Target: a minimum direct gap of 1.60 eV, within 0.09 eV, among 12 crystals that contain magnesium. Each candidate is calculated separately with PBE+D3 in VASP. Structures: relaxed earlier with PBE, then used as they were. The mean atomic mass is already known for each candidate:

| candidate | mean atomic mass (u) |
|---|---|
| CaMgS2 (R-3m) | 32.13 |
| MgSiO3 (R-3) | 20.08 |
| MgGe2PbN4 (Cm) | 54.10 |
| MgZnO2 (R3m) | 30.42 |
| Mg2CdO3 (P-3m1) | 34.84 |
| Mg2SnO4 (Pbam) | 33.05 |
| Mg2ZnCdO4 (Amm2) | 36.30 |
| MgCdTe2 (R3m) | 97.98 |
| Mg2GeSnO6 (R3) | 33.59 |
| MgZn5O6 (P-4m2) | 37.27 |
| MgCdSe2 (P3m1) | 73.66 |
| MgZnO2 (P4/mmm) | 30.42 |

Guide for the choice: in earlier results for crystals that contain magnesium, those with a higher mean atomic mass mostly have a smaller minimum direct gap.

Starting with Mg2GeSnO6, the calculated minimum direct gap is 2.51 eV. The result is above the target, so the next candidate should have a higher mean atomic mass. MgGe2PbN4 has 54.10 u and comes out at 1.41 eV. Too low. Going to a lower mean atomic mass, I picked MgZn5O6 (37.27 u), which gives 0.94 eV. With MgZn5O6, the result moved off target despite its mean atomic mass. The search goes on. With the result below the target, we turned to Mg2CdO3, whose mean atomic mass of 34.84 u is lower, and found 2.07 eV. Too high. Going to a higher mean atomic mass, I picked Mg2ZnCdO4 (36.30 u), which gives 1.54 eV. This result fits, so this crystal is the answer and the search ends.